## Finding a crystal with a given substitution energy among silver-doped crystals

The aim was to find, among 12 silver-doped crystals, one whose substitution energy is 6.5 eV to within 0.3 eV, calculating candidates one after another with PBEsol in the unnamed plane-wave code. Earlier calculations give the distance to the site's neighbours of each candidate, listed below.

| candidate | crystal structure | defect | mean distance to neighbours (Å) |
|---|---|---|---|
| GeO2 | P4_12_12 | Ag-doped, cell of 24 atoms | 1.95 |
| LaAu | Cmcm | Ag-doped, −0.5% biaxial strain in the (001) plane, cell of 24 atoms | 3.15 |
| MgMoO4 | C2/m | Ag-doped, cell of 24 atoms | 2.23 |
| MgHgS2 | Cm | Ag-doped, cell of 32 atoms | 2.47 |
| Cu3PSe4 | Pmn2_1 | Ag-doped, cell of 32 atoms | 2.58 |
| Ti | P6/mmm | Ag-doped, cell of 36 atoms | 2.95 |
| Zn2Cd2HgS5 | R3m | Ag-doped, cell of 40 atoms | 2.49 |
| ThAl2Au2 | P4/nmm | Ag-doped, cell of 30 atoms | 2.56 |
| Ta2Si | I4/mcm | Ag-doped, cell of 24 atoms | 3.01 |
| CuSbS2 | Pnma | Ag-doped, cell of 32 atoms | 2.51 |
| TiSi2O6 | C2 | Ag-doped, cell of 36 atoms | 1.96 |
| Al2NiO4 | spinel | Ag-doped, cell of 28 atoms | 2.11 |

Earlier results for silver-doped crystals show that those with a larger distance to the site's neighbours mostly have a lower substitution energy, which guides the choice among these candidates.

We started with Ag-doped Ti, which gives 0.4 eV.

This is too low, so we turned to a crystal with a smaller distance to the site's neighbours: Ag-doped MgMoO4, whose distance to the site's neighbours is 2.23 Å, gives 6.6 eV.

This lies within the tolerance around the target of 6.5 eV, so this crystal is the one sought, found after two runs.